### A screen of crystals of space group P4/mmm that contain tungsten by density

The target is a density of 14.9 g/cm³, within 0.4 g/cm³. There are 11 crystals of space group P4/mmm that contain tungsten to choose from. Candidates are calculated one by one, using MACE-MPA-0 in MACE.

No calculation is needed for the mean atomic mass. It is known for every candidate, as listed.

```
candidate   mean atomic mass (u)
NbWSi4                        65
WMoSi2Ge2                     80
TiIr2W                       154
W5Mo3                        151
ZrRu2W                       119
Al5CoW2                       70
MnCo2Ni2W5                   121
CoWSi2                        75
Ta2RuW                       162
PtRhW6                       175
Ta3Ru2W                      155
```

Among crystals of space group P4/mmm that contain tungsten, a higher mean atomic mass mostly goes with a higher density. Earlier results show this. We use it to pick the next candidate. The search begins with WMoSi2Ge2. The density is 9.2 g/cm³. The value falls short. So the search moves to a higher mean atomic mass. Next is W5Mo3, with 151 u. It yields 15.8 g/cm³. That is too high. So the next crystal should have a lower mean atomic mass. The choice is MnCo2Ni2W5, with a mean atomic mass of 121 u. It gives 15.1 g/cm³. This is the crystal we were looking for.